Searching among crystals that contain platinum for a chosen volume per atom

To find a crystal among 9 crystals that contain platinum whose volume per atom is 19.876 Å³, within 0.300 Å³, we run PBE calculations in VASP for one candidate at a time.

We already know the mean atomic mass of every candidate, as the table below shows.

| candidate | structure | mean atomic mass (u) |
|---|---|---|
| Al2CuPtRu2 | P4mm | 85.79 |
| AlNiPtIr | R3m | 118.24 |
| Fe2Ni2PdPt | P2/m | 88.43 |
| YPt3 | Cu3Au type | 168.54 |
| CoNiPtSi6 | I4mm | 53.47 |
| CoPtSi | P6_3/mmc | 94.03 |
| BaPt5 | P6/mmm | 185.46 |
| PtPb2 | I4/mcm | 203.16 |
| Ti3PtSi4 | P2_1/m | 56.38 |

Since earlier results for crystals that contain platinum show that a higher mean atomic mass mostly goes with a larger volume per atom, this trend serves as a guide in the search.

The first candidate is YPt3, and its volume per atom comes out as 17.486 Å³. This is too low, so we turn to a crystal with a higher mean atomic mass: PtPb2, with 203.16 u. It gives 24.547 Å³. A linear estimate from the last two results suggests a mean atomic mass near 180.26 u. The closest remaining candidate is BaPt5, at 185.46 u, which yields 19.735 Å³. It matches the target of 19.876 Å³, and the search stops with this crystal.